Selecting among cadmium-doped crystals by change in volume per atom

Target: a change in volume per atom of 2.6 %, within 0.1 %. Candidates: 13 cadmium-doped crystals. Method: PBEsol in the unnamed plane-wave code, one crystal per run.

The distances to the site's neighbours of the candidates, known from earlier calculations, are as follows:

| candidate | crystal structure | defect | mean distance to neighbours (Å) |
|---|---|---|---|
| InAg6Sn | P4/mmm | Cd-doped, cell of 32 atoms | 2.924 |
| Al6Ni2CuPt | P3m1 | Cd-doped, cell of 30 atoms | 2.573 |
| ZnCu2SiS4 | Pmn2_1 | Cd-doped, cell of 32 atoms | 2.500 |
| ScN | rock salt | Cd-doped, cell of 54 atoms | 2.357 |
| AlN | wurtzite | Cd-doped, cell of 72 atoms | 2.154 |
| MgHgS2 | Cm | Cd-doped, cell of 32 atoms | 2.517 |
| Cs3K2AgSb2 | R-3m | Cd-doped, cell of 32 atoms | 2.703 |
| MgIn7 | Fm-3m | Cd-doped, cell of 32 atoms | 3.284 |
| ZnWO4 | P2/c | Cd-doped, cell of 24 atoms | 2.227 |
| In3Au2Sn | R3m | Cd-doped, cell of 24 atoms | 2.852 |
| CaPbH4 | Pmn2_1 | Cd-doped, cell of 24 atoms | 2.460 |
| SiO2 | P3_221 | Cd-doped, cell of 54 atoms | 2.043 |
| AlGa2SbAs2 | P3m1 | Cd-doped, cell of 24 atoms | 2.620 |

Among cadmium-doped crystals, a larger distance to the site's neighbours has mostly gone with a smaller change in volume per atom in earlier results, and this guides which candidate to try next. The first candidate is Cd-doped CaPbH4, and its change in volume per atom comes out at 2.2 %. Too low. We move to a crystal with a smaller distance to the site's neighbours, namely Cd-doped ScN (2.357 Å), which gives 0.7 %. Cd-doped ScN did not follow the rule of thumb and moved the result away from the target. We continue, keeping in mind that distance to the site's neighbours is not the whole story. To bring the value up toward the target, we try a smaller distance to the site's neighbours. Cd-doped SiO2, at 2.043 Å, gives 2.6 %. This is close enough to the target, and the search among the candidates ends here after three runs.